For MgZnO2 (P3m1), the strain along [0001] under uniaxial stress is varied until the volume per atom reaches 12.227 Å³, within 0.008 Å³. Each value comes from PET-OMat-S in UPET. Only the settings -1.6, -0.8, 0, +0.8 and +1.6 % are available for runs.

Starting at 0 %, the result is 12.308 Å³. So far the result is too high. It is known that stretching a crystal usually gives it more volume, so −1.6 % is the next setting to try. It gives 12.230 Å³. With 12.230 Å³ at −1.6 %, the target of 12.227 Å³ is reached after two runs.